**Tuning the Debye temperature of Ga3In4As7 (C2) by share of Ga replaced by Al**

The aim was to find the share of Ga replaced by Al that brings the Debye temperature of Ga3In4As7 (C2) to 268.1 K, within 0.8 K. I calculated it with PET-MAD-S 1.6 in UPET. I can only run the calculation at the following settings: 0, 33.3, 66.7 and 100 %.

A first calculation at 66.7 % gives 278.7 K. Since the result is too high and one run cannot show the direction, I ran a second calculation at 0 %. The result is 268.4 K. That result lies close enough to the target of 268.1 K, and the search stops after two runs.